For MnSn2 (I4/mcm), the strain along [100] under uniaxial stress is sought at which the density equals 8.07 g/cm³ within a tolerance of 0.01 g/cm³. The density is calculated with PBE using VASP. Calculations are available only at -1, -0.5, 0, +0.5 and +1 %.

Initially, a run is made at 0 %. It returns 8.13 g/cm³.

The value obtained so far is too high. Since stretching a crystal usually lowers its density, the next setting is +1 %, which gives 8.07 g/cm³. The value is thus close enough to the target of 8.07 g/cm³, and the search concludes.